Which of the crystals that contain germanium has the wanted formation energy?

Among 11 crystals that contain germanium, which one reaches a formation energy of -2.1237 eV/atom within 0.0800 eV/atom? The formation energy is calculated for a single candidate at a time, using SevenNet-0 in SevenNet.

The table below gives the mean nearest-neighbour distance for each candidate, as obtained in earlier calculations.

| candidate | mean nearest-neighbour distance (Å) |
|---|---|
| Ge2OF5 (C2/m) | 1.8514 |
| ZrHfGe2O6 (Pmm2) | 2.0505 |
| Si2GeSnO8 (C2/m) | 1.8413 |
| Ir2SiGe (Heusler) | 2.6514 |
| ScGeSbTe4 (Cmme) | 2.9630 |
| NbW3Si7Ge (Imm2) | 2.6181 |
| Ti3CoPd2Ge3 (Amm2) | 2.4919 |
| Si3GeSn2C4 (P3m1) | 2.0575 |
| HfTi2Ge3O9 (P4mm) | 1.9666 |
| CaGe2 (P6_3mc) | 2.7260 |
| Ni8SiGe3 (P-6m2) | 2.3710 |

Previous results for crystals that contain germanium point to a simple trend, in which those with a larger mean nearest-neighbour distance mostly also have a higher formation energy. The choice of candidates follows this trend.

Ni8SiGe3 goes first, with a formation energy of -0.3430 eV/atom. The result is above the target, so we pick a crystal with a smaller mean nearest-neighbour distance. Si2GeSnO8, at 1.8413 Å, gives -2.0747 eV/atom. This crystal meets the target of -2.1237 eV/atom within the tolerance, which ends the search after two runs.